At which biaxial strain in the (11-20) plane does the volume per atom of ZnCd3Se2S2 (R3m) reach 24.3 Å³, within 0.1 Å³? This is determined here through PBEsol calculations in VASP 6.6.1. Calculations are available only at the following settings: -3, -1.5, 0, +1.5 and +3 %.

The run at -1.5 % returns 24.6 Å³. At this stage the result is too high. It is known that stretching a crystal usually gives it more volume. The search therefore moves to -3 %, where the value is 24.3 Å³. This meets the target within the tolerance. The search concludes after two runs.